This search varies the biaxial strain in the (001) plane for GeSnSe2 (Pmc2_1). The target band gap is 1.13 eV, within 0.02 eV. Each run is a calculation with HSE06@PBE in GPAW. The crystal structures were relaxed beforehand with rev-vdW-DF2, a different method. The available settings are -1.5, -0.75, 0, +0.75 and +1.5 %. No other setting can be run.

At 0 %, the first run gives 0.99 eV. The result lies below the target. A second run at +1.5 % is needed to find the direction. It gives 1.12 eV. This lies within the tolerance. The search is complete after two runs.